For Ge (P6_3/mmc), the aim is a density of 5.207 g/cm³ within 0.010 g/cm³, reached by varying the biaxial strain in the (0001) plane. The runs use PET-OMat-S in UPET. Runs can be carried out at -3, -2, -1 and 0 %, and at no other setting.

The opening run is made at 0 % and gives 5.033 g/cm³. The value obtained so far is too low. Since stretching a crystal usually lowers its density, the next run uses -1 %, which gives 5.123 g/cm³.

A linear estimate from the last two results places the target near -1.9 %. The closest setting available, -2 %, yields 5.213 g/cm³. After three runs, the search ends at -2 %, where the value of 5.213 g/cm³ meets the target.

All runs described above appear in the table below, in the order of their execution.

```
strain (%)  density (g/cm³)
0                     5.033
-1                    5.123
-2                    5.213
```